Our question is which of 14 crystals with the rutile structure has a shortest interatomic distance of 2.48 Å, allowing a tolerance of 0.02 Å. We calculate the shortest interatomic distance with PBEsol in the unnamed code, one candidate after another. Before calculating anything, we collect the known mean atomic mass of every candidate in a table.

```
candidate  mean atomic mass (u)
PbO2                       79.7
RuO2                       44.4
MgF2                       20.8
SnSe2                      92.2
MgH2                        8.8
WO2                        71.9
VO2                        27.6
SnS2                       60.9
CuF2                       33.8
TaSe2                     113.0
SiO2                       20.0
ZnF2                       34.5
HfS2                       80.9
SnO2                       50.2
```

For crystals with the rutile structure, earlier results suggest that a higher mean atomic mass usually goes together with a larger shortest interatomic distance. This gives us a useful hint about which candidate to try next. A first calculation for SnO2 gives 2.07 Å. Since the result is too low, the next candidate should have a higher mean atomic mass. SnSe2, at 92.2 u, gives 2.67 Å. A linear estimate from the last two results gives a mean atomic mass of about 78.9 u. The closest remaining candidate is PbO2, at 79.7 u. The result is 2.17 Å. From a linear estimate based on the last two results, the target lies at a mean atomic mass of about 87.5 u. Among those left, HfS2 is nearest (80.9 u) and gives 2.49 Å. At 2.49 Å, HfS2 meets the target, and we reached it after four runs.